This section determines, by SevenNet-l3i5 calculations in SevenNet, the pressure that brings the mean nearest-neighbour distance of TaNbVN3 (P3m1) to 2.124 Å within 0.001 Å. Only the settings 0, 2, 4, 6 and 8 GPa can be computed.

The first run, at 0 GPa, gives 2.144 Å. The current result is too high, and pressure usually brings the atoms closer together. The search therefore moves to 4 GPa. Result: 2.133 Å.

Assuming a straight line through the last two results, the target lies near 7.3 GPa. The run is made at the closest available setting, 8 GPa, and gives 2.124 Å. The tolerance is met, and no further runs are needed. The search took three runs.